**Selection of a crystal with a given ionisation energy from films with (100) faces**

An ionisation energy of 6.184 eV, to within 0.100 eV, is sought among 12 films with (100) faces. One candidate at a time is calculated with LDA in VASP 6.6.1. Prior to these calculations, all structures were relaxed using HSE06. The table below lists the candidates together with their band gap, as obtained in earlier calculations.

```
candidate          crystal structure    film  band gap (eV)
TeO2(100)                   P4_12_12   9.7 Å          2.884
Ag3AsS4(100)                  Pmn2_1   3.9 Å          1.418
Cu2SiS3(100)                  Cmc2_1  16.2 Å          1.571
SrAlGaSe4(100)                P4/nbm  15.3 Å          1.909
HfO2(100)                     P2_1/c   5.0 Å          3.564
Zn3Hg2Se5(100)                  Imm2   4.1 Å          1.688
ZnGeO3(100)                     Pnma  10.1 Å          1.649
SrO2(100)                       Cmcm  12.9 Å          2.356
Ag2SiSe3(100)                 Cmc2_1  12.0 Å          1.055
SrS3(100)                       Aea2  16.9 Å          0.988
Sr2ZnCu2S2O2(100)             I4/mmm   7.9 Å          0.612
Mg2ZnSe2S(100)                Cmc2_1  18.5 Å          2.343
```

Among films with (100) faces, those with a larger band gap have mostly been found to have a higher ionisation energy as well. The choice is guided accordingly. The search is begun with SrS3(100), for which 4.596 eV is obtained. The value falls short of the target. Next, Mg2ZnSe2S(100) is chosen for its larger band gap (2.343 eV), and 6.176 eV is obtained. The target, 6.184 eV, is met by this crystal, which is therefore the one sought.